**Adjusting the biaxial strain in the (001) plane to reach a target in-plane stress in CaBHO3 (P2_1/c)**

Using MACE-MPA-0 in MACE 0.3.16, I searched for the biaxial strain in the (001) plane at which the in-plane stress of CaBHO3 (P2_1/c) equals -2.6 GPa, within a tolerance of 0.2 GPa. Runs are possible only at the following settings: -2, -1, +1 and +2 %.

At +2 %, the first calculation gave 2.2 GPa.

It is known that more stretching needs more tensile stress. As the value was too high, the next run used +1 %, and the result was 1.2 GPa.

Drawing a straight line through the last two results, one arrives at about -2.8 %. The closest setting available is -2 %, and it gave -2.5 GPa.

With this result the target is met within the tolerance, after three runs.